This section identifies which of 12 crystals that contain titanium has a formation energy of -2.5277 eV/atom, within 0.0900 eV/atom. The formation energy is calculated for one candidate at a time with PBE+rVV10L in VASP. For each candidate, the mean atomic mass is available in advance:

| candidate | structure | mean atomic mass (u) |
|---|---|---|
| TiMoTe2Se2 | P-6m2 | 92.83 |
| PbTiO3 | cubic perovskite | 60.61 |
| TiNbC2 | P4/mmm | 41.20 |
| TiTeO | P3m1 | 63.82 |
| Sr2TiSnO6 | P4/mmm | 43.78 |
| Ba2TiRuO6 | Fm-3m | 51.96 |
| TiSn2Se6 | P-3m1 | 84.35 |
| Ca2TiRuO6 | I4/m | 32.51 |
| Sr2ZrTiO6 | P4mm | 41.03 |
| TiCu4S4 | I-42m | 47.81 |
| TiCoNiRu | F-43m | 66.64 |
| TiMoSe4 | Imma | 76.62 |

Earlier results for crystals that contain titanium show that those with a higher mean atomic mass mostly have a higher formation energy. This trend guides the choice of candidates.

Calculated first, PbTiO3 has a formation energy of -2.3966 eV/atom. This is too high, so a crystal with a lower mean atomic mass is taken next: Ba2TiRuO6, whose mean atomic mass is 51.96 u. It gives -2.5679 eV/atom. With its result inside the tolerance, this crystal is the one sought, and no further candidates are examined.